## TaNbV2N4 (Pm): finding the strain along [100] under uniaxial stress that gives the wanted mean nearest-neighbour distance

At what strain along [100] under uniaxial stress does the mean nearest-neighbour distance of TaNbV2N4 (Pm) reach 2.1159 Å, within 0.0008 Å? We answer this with PBE calculations in VASP. Only a fixed set of settings can be run: -1.5, -0.75, 0, +0.75 and +1.5 %.

We start at 0 %. The result is 2.1123 Å.
With the value too low, we look to what we know: stretching a crystal usually moves its atoms apart. This points to +1.5 %, which gives 2.1187 Å.
Draw a straight line through the last two results. It hits the target near +0.84 %. We run at +0.75 %, the closest setting we have, and get 2.1162 Å.
That is within the tolerance, so the search stops here.

The following table sums up the runs. Rows follow the order in which they were made.

```
strain (%)  mean nearest-neighbour distance (Å)
0                                        2.1123
1.5                                      2.1187
0.75                                     2.1162
```